## Matching a wanted maximum zone-centre phonon frequency without LO shift among crystals of space group F-43m

We look among 11 crystals of space group F-43m for a maximum zone-centre phonon frequency without LO shift of 827.14 cm⁻¹, within 40.00 cm⁻¹. The maximum zone-centre phonon frequency without LO shift is computed for a single candidate at a time, using r2SCAN in the unnamed plane-wave code. Earlier calculations supply one number per candidate: its mean nearest-neighbour distance. The table gives these numbers.

| candidate | mean nearest-neighbour distance (Å) |
|---|---|
| HfSiO4 | 1.6707 |
| NiAgAu2 | 2.7388 |
| TiAgPtRu | 2.7081 |
| AlNiAg2 | 2.6740 |
| MgZrTlAg | 2.9982 |
| MgScTlAg | 2.9899 |
| SnSiO4 | 1.6572 |
| In5CuSe8 | 2.5961 |
| SiPb6O8 | 1.9991 |
| BaHfTiSnO6 | 2.1601 |
| TiAlWMo | 2.7227 |

Among crystals of space group F-43m, a larger mean nearest-neighbour distance mostly goes with a lower maximum zone-centre phonon frequency without LO shift, according to earlier results. The search uses this to pick the next candidate.

The search begins with SnSiO4. The calculation gives 1107.92 cm⁻¹. Too high. SiPb6O8 has a larger mean nearest-neighbour distance, namely 1.9991 Å, so it comes next. It gives 828.44 cm⁻¹. That matches the target of 827.14 cm⁻¹. The search ends here, after two runs.